# Screening crystals that contain oxygen by effective electron mass

Using SIESTA with PBE, candidates from 13 crystals that contain oxygen are calculated one by one until the effective electron mass matches 0.189 mₑ within 0.030 mₑ. Before these calculations, the structures had been relaxed with another method, r2SCAN. The table below lists the minimum direct gap of every candidate, taken from earlier calculations.

| candidate | structure | minimum direct gap (eV) |
|---|---|---|
| Ba2HfPbO6 | P4/mmm | 0.7 |
| SrCaHf2O6 | I-42m | 4.2 |
| Rb2CO3 | P6_3/mcm | 3.9 |
| Ba2TiSnO6 | Pmm2 | 2.3 |
| ZrSiO4 | P2_12_12 | 3.1 |
| SrCaHf2O6 | P4/mmm | 4.0 |
| Cd2SiSnO6 | R3 | 1.8 |
| BaHfSO2 | P4/mmm | 2.4 |
| MgGeO2 | R-3m | 1.5 |
| LaYO3 | P3m1 | 4.4 |
| Zr3SnPb2O9 | P-3m1 | 2.2 |
| SrCaTi2O6 | P4/mmm | 2.1 |
| SrCaZr2O6 | P4/mmm | 3.6 |

To pick the next candidate, we use a trend seen in earlier results for crystals that contain oxygen: a larger minimum direct gap mostly comes with a larger effective electron mass.

As a first candidate, SrCaHf2O6 (P4/mmm) gives 0.485 mₑ. That is too high, so the next candidate should have a smaller minimum direct gap: BaHfSO2, with 2.4 eV. It gives 0.384 mₑ. Too high. A smaller minimum direct gap is needed, so MgGeO2 (1.5 eV) is next, giving 0.515 mₑ. Against the rule of thumb, MgGeO2 takes the result further from the target. Clearly minimum direct gap is not the only factor, and the search continues. With the value above the target, Ba2HfPbO6 is chosen for its smaller minimum direct gap of 0.7 eV. It yields 0.173 mₑ. Here the search ends, since this is the crystal we wanted.